Using SevenNet-l3i5 in SevenNet, I look for the pressure at which the volume per atom of Zr4Al3C6 (P6_3/mmc) equals 11.915 Å³, within 0.030 Å³. Runs are available at 0, 2.5, 5 and 10 GPa and at no other setting.

At 0 GPa, the first result is 12.487 Å³. The value so far is too high. Since pressure lowers the volume per atom, I know which side to search on, and I try 2.5 GPa next. It gives 12.329 Å³. By a straight line through the two most recent points, the target lies at about 9.1 GPa. At 10 GPa, the closest setting I can use, I get 11.913 Å³. Close enough: the search finishes here, after three runs in total.